Choice of pressure to reach a specified density for Al2O3 (R-3c)

Using Quantum ESPRESSO 7.5 with BLYP, a series of runs is made to locate the pressure at which the density of Al2O3 (R-3c) matches 3.872 g/cm³ to within 0.005 g/cm³. The available runs are restricted to 0, 2, 4 and 6 GPa.

Starting at 0 GPa yields 3.774 g/cm³. The value so far is too low. Since pressure raises the density, the next setting lies on the side this indicates, and 2 GPa gives 3.807 g/cm³. The last two points, joined by a straight line, meet the target at around 5.9 GPa. Taking the nearest available setting, 6 GPa, the result is 3.872 g/cm³. That lies within tolerance of the target of 3.872 g/cm³, and the search stops after three runs.